# Choosing among crystals of four elements by band gap

We search 13 crystals of four elements for a band gap of 1.28 eV, with a tolerance of 0.20 eV, calculating one candidate at a time with HSE06@PBE in GPAW. The crystal structures had been relaxed with PBEsol before these calculations were carried out. We already know the mean atomic mass of all the candidates. The values are listed below.

```
candidate,structure,mean atomic mass (u)
Zr2HfSnS8,I-4,61
HfSi3Ge2N8,Cm,37
MgZrB2O6,R-3,23
Cs2Pb2Br3Cl3,R-3m,103
MgAg2C2O6,R-3,33
RbAgB2F8,Amm2,31
GaInAg2Se4,I-4,90
Mg4SiSnO8,P3m1,27
Y2AlInN4,Pmm2,47
Ca2ZrHfS6,Pmc2_1,54
TaNbH2O6,R3,37
Ba2CaMoO6,I4/m,51
Mg3Zn5Se4S4,Pm,53
```

Earlier results for crystals of four elements show that those with a higher mean atomic mass mostly have a smaller band gap, and we use this to guide the choice.

For Y2AlInN4, the first candidate, the calculated band gap is 2.50 eV.

To bring the value down, we pick a crystal with a higher mean atomic mass: Zr2HfSnS8, at 61 u. This gives 1.90 eV.

This is too high, so the next candidate should have a higher mean atomic mass: GaInAg2Se4, with 90 u. It gives 1.04 eV.

After three runs, the search stops without a match. Judging by the results so far and the rule that guided the search, the crystal we want should have a mean atomic mass between 61 u and 90 u, but none of the untried candidates falls in that range. The closest result was that of GaInAg2Se4, at 1.04 eV.